Finding the biaxial strain in the (0001) plane at which Pd6GeBi (R-3m) reaches a chosen mean nearest-neighbour distance

Calculations with r2SCAN in VASP 6.6.1 are used to find out which biaxial strain in the (0001) plane brings the mean nearest-neighbour distance of Pd6GeBi (R-3m) to 2.618 Å, to within 0.002 Å. Only a fixed set of settings is available for the runs, namely -1.5, 0, +1.5 and +3 %.

The first run, at 0 %, gives 2.627 Å. This is too high, and one run alone does not show which way to go, so a second run is made at +3 %. It gives 2.596 Å.

A linear estimate from the last two runs gives about +0.9 %. The next run is therefore made at +1.5 %, the nearest available setting, and gives 2.617 Å. This is within the tolerance of the target, so the search ends here.